# Screening of crystals of four elements for a given formation energy

Task: find which of 16 crystals of four elements has a formation energy of -2.86 eV/atom, within 0.10 eV/atom. The formation energy is calculated for one candidate at a time with PW91 in SIESTA. For each candidate, the mean nearest-neighbour distance from earlier calculations is as follows.

| candidate | mean nearest-neighbour distance (Å) |
|---|---|
| Mg2HgSeS2 (Imm2) | 2.53 |
| Ga4NiCu4Ir (P4mm) | 2.58 |
| Li2TiWO6 (R3) | 1.91 |
| Cs4TaBiH12 (P-3m1) | 2.25 |
| SrCaHf2O6 (P4/mmm) | 2.23 |
| Y4AlPd4Bi (P4/m) | 2.85 |
| ZrTaAlC3 (C2/m) | 2.22 |
| Cs2AuPtF6 (Fm-3m) | 2.34 |
| In3SbAsP (Pm) | 2.67 |
| La4Se3S2O2 (Amm2) | 2.60 |
| Al2InAsP2 (P3m1) | 2.45 |
| Ba2SrTi3O9 (P4mm) | 2.09 |
| SrZrAl2O6 (P4/mmm) | 2.00 |
| Cd4PTe2Br (Pmm2) | 2.66 |
| Sr2HfSnO6 (I4/m) | 2.19 |
| Ga3In4As2P5 (R3m) | 2.52 |

Among crystals of four elements, a larger mean nearest-neighbour distance has mostly gone with a higher formation energy in earlier results, and the search uses this to choose the next candidate.

1. Run 1: Ga4NiCu4Ir, -0.08 eV/atom.
2. The value exceeds the target. Next is SrZrAl2O6, which has a smaller mean nearest-neighbour distance (2.00 Å). Result: -3.17 eV/atom.
3. Fitting a straight line to the last two results gives a mean nearest-neighbour distance near 2.06 Å. Ba2SrTi3O9, with 2.09 Å, is closest among those left and returns -3.32 eV/atom.
4. The result for Ba2SrTi3O9 moved away from the target, against the rule of thumb. Mean nearest-neighbour distance is therefore not the only factor. The search continues. Since the result is below target, Sr2HfSnO6 is chosen for its larger mean nearest-neighbour distance of 2.19 Å. It gives -2.88 eV/atom.

This is the crystal that was looked for, and the search ends.